This section records a search for the biaxial strain in its plane that brings the film height of WMoO6 (single layer) to 6.264 Å, with a tolerance of 0.010 Å. All runs use PBEsol in GPAW. Calculations are available only at the following settings: 0, +0.8, +1.6 and +2.4 %.

The search begins at 0 %, which gives 6.285 Å. The first run was made at a setting at one end of the range, and its value was too high, so only settings on one side remain. The next run therefore uses +0.8 %, which gives 6.233 Å. The search ends without a suitable setting. The target of 6.264 Å lies between the results for the adjacent settings 0 % and +0.8 %, yet both fall outside the tolerance. The closer of the two is 0 %, with 6.285 Å. A straight line between them reaches the target at roughly +0.32 %.